At which biaxial strain in the (001) plane does the density of Sb2O3 (Fd-3m) reach 5.65 g/cm³? We allow a tolerance of 0.01 g/cm³ and find the answer with r2SCAN+D3(BJ) calculations in VASP. The settings available to us are limited to -0.5, 0, +0.5 and +1 %, so the search has to stay within these values.

To start, we run the calculation at 0 %. It gives 5.73 g/cm³. The value so far is too high. We know that stretching a crystal usually lowers its density, so the next setting should lie on the side this points to. We try +1 %, which gives 5.65 g/cm³. This is within the tolerance, so we stop. In total the search needed two runs.